The volume per atom of AlRu (CsCl type) is to be brought to 13.212 Å³, within 0.010 Å³. The required strain along [110] under uniaxial stress is found by runs with r2SCAN, done in the unnamed code. Only the settings -1.6, -0.8, 0, +0.8 and +1.6 % are available for runs.

A first run at 0 % gives 13.259 Å³.

The present value is too high. The side to search is set by a known relation: stretching a crystal usually gives it more volume. Accordingly -1.6 % is used. It yields 13.160 Å³.

From a linear estimate, the target is expected near -0.76 %. So -0.8 % is used, as the closest setting. The result is 13.209 Å³.

The tolerance is met, so no further runs are needed.

A summary of every run is given in the following table, in the order of calculation.

| strain (%) | volume per atom (Å³) |
|---|---|
| 0 | 13.259 |
| -1.6 | 13.160 |
| -0.8 | 13.209 |